Strain along [1-100] under uniaxial stress required for a given mean nearest-neighbour distance in BN (P6_3/mmc)

Calculations (LDA, Quantum ESPRESSO) are used to find at which strain along [1-100] under uniaxial stress the mean nearest-neighbour distance of BN (P6_3/mmc) equals 1.4439 Å, to within 0.0008 Å. No settings other than -1, 0, +1 and +2 % can be run.

At −1 %, 1.4278 Å is obtained. Result so far: too low. It is known that stretching a crystal usually moves its atoms apart. Accordingly, +1 % was run next and gave 1.4409 Å.

Since the last step fell short, the setting is moved on to +2 %, which gives 1.4439 Å. The result lies within the tolerance of the target, so the search was ended after three runs.